For 11 crystals that contain lithium, HSE06+BSE calculations in VASP 6.6.1 determine the refractive index at 589 nm with excitons one crystal at a time until one matches 1.78 within 0.02. Before these calculations, we relax all crystal structures with HSE06. Each candidate already has an energy of the first bright exciton from earlier calculations. The table collects these values.

```json
[
  {"candidate": "LiBF4", "structure": "Cmcm", "first bright exciton (eV)": 8.82},
  {"candidate": "Li6PBrO5", "structure": "F-43m", "first bright exciton (eV)": 6.25},
  {"candidate": "KLi7O4", "structure": "P-43m", "first bright exciton (eV)": 4.70},
  {"candidate": "Li6I3N", "structure": "P-3m1", "first bright exciton (eV)": 2.77},
  {"candidate": "LiNbO3", "structure": "R3c", "first bright exciton (eV)": 4.62},
  {"candidate": "Li6NCl3", "structure": "P-3m1", "first bright exciton (eV)": 2.86},
  {"candidate": "LiAgB2O4", "structure": "I-4", "first bright exciton (eV)": 4.18},
  {"candidate": "Li2MoO4", "structure": "spinel", "first bright exciton (eV)": 3.52},
  {"candidate": "LiTaNbAgO6", "structure": "R3", "first bright exciton (eV)": 3.43},
  {"candidate": "LiNb2AgO6", "structure": "R3", "first bright exciton (eV)": 3.41},
  {"candidate": "Li6Br3N", "structure": "P-3m1", "first bright exciton (eV)": 2.68}
]
```

For crystals that contain lithium, earlier results link a higher energy of the first bright exciton to a lower refractive index at 589 nm with excitons in most cases, and the choice of the next candidate follows this trend.

For Li6NCl3, the first candidate, the calculation yields 2.04. Too high, so we choose LiAgB2O4, whose energy of the first bright exciton is higher at 4.18 eV. Its result is 1.85. A straight line through the last two results puts the target at an energy of the first bright exciton of about 4.67 eV. Among the remaining candidates, KLi7O4 comes nearest (4.70 eV), and it gives 1.82. To bring the value down, the next candidate is Li6PBrO5, with a higher energy of the first bright exciton of 6.25 eV. It gives 1.77. That matches the target of 1.78 within the tolerance, and the search ends after four runs.